How the strain along [0001] under uniaxial stress is chosen to give HfSeS (P3m1) a wanted density

The task is to find the strain along [0001] under uniaxial stress at which HfSeS (P3m1) has a density of 7.19 g/cm³, within 0.01 g/cm³. For this, calculations are made with PBE+D3(BJ) in VASP. For this question, the settings at which runs can be carried out are -4.5, -3, -1.5 and 0 %, and no others.

To begin with, a calculation is made at 0 %. It gives 7.01 g/cm³. A value that is too low has been obtained. As stretching a crystal usually lowers its density, the next run is made at -3 %. This run yields 7.19 g/cm³. The target is therefore met within the tolerance, and the search ends here after two runs.